## Finding a match in density among crystals that contain ruthenium

The question is which of 11 crystals that contain ruthenium has a density of 6.79 g/cm³, within 0.20 g/cm³. I calculated the density with SevenNet-0 in SevenNet, one candidate at a time.

The mean atomic mass is already known for every candidate:

| candidate | structure | mean atomic mass (u) |
|---|---|---|
| RuWO4 | I4_1md | 58.15 |
| BaCaRu2O6 | Imm2 | 47.55 |
| Ca2RuSnO6 | I4/m | 39.59 |
| Ni3RuSi4 | R3 | 48.69 |
| TiAl2Ru | F-43m | 50.73 |
| Al9Ru2 | P2_1/c | 40.45 |
| RuPbO3 | I4/mcm | 71.25 |
| BaSrRu2O6 | I-42m | 52.31 |
| CuRu | WC type | 82.31 |
| Ru2SiGe | P2_1 | 75.71 |
| RuSi | P2_13 | 64.58 |

What helps here is that, in earlier results for crystals that contain ruthenium, a higher mean atomic mass has mostly come with a higher density. So the mean atomic mass can guide which one to check. The first candidate is CuRu, and its density comes out at 10.29 g/cm³. That's above the target. Next is BaSrRu2O6, whose mean atomic mass is lower at 52.31 u, and it gives 6.67 g/cm³. This crystal fits 6.79 g/cm³, which means the search is over after two runs.